Our aim is a minimum direct gap of 3.548 eV for Sr2CaMoO6 (Fm-3m), within 0.005 eV, by choosing the pressure. We find the right setting through HSE06 calculations done with VASP. The crystal structures used here had been relaxed beforehand with PBEsol. Only the following settings can be computed: 0, 2, 4, 6 and 8 GPa.

Our starting point is 0 GPa. There the result is 3.495 eV. Since the first run sat at an extreme setting and gave too low a value, only one direction is left to search. The next run used 4 GPa. It gave 3.548 eV. With this, the target of 3.548 eV is met within the tolerance, and we stop.